# Finding the pressure at which GeSnTeS (P4/mmm) reaches a target lattice parameter a

Calculations with MACE-MPA-0 in MACE 0.3.16 were used to determine the pressure at which GeSnTeS (P4/mmm) attains a lattice parameter a of 4.1895 Å, within 0.0060 Å. Within this study, runs can be made at 0, 2, 4 and 6 GPa and at no other setting.

At 4 GPa, the initial calculation yields 4.1514 Å.

At this stage the result was too low. It is known that pressure usually shortens the lattice parameters, so 0 GPa was chosen next, giving 4.2434 Å.

Linear estimation from the last two results places the target near 2.3 GPa, so we ran 2 GPa, which yields 4.1932 Å.

Since this result is within the tolerance, no further runs were needed. In total, the search took three runs.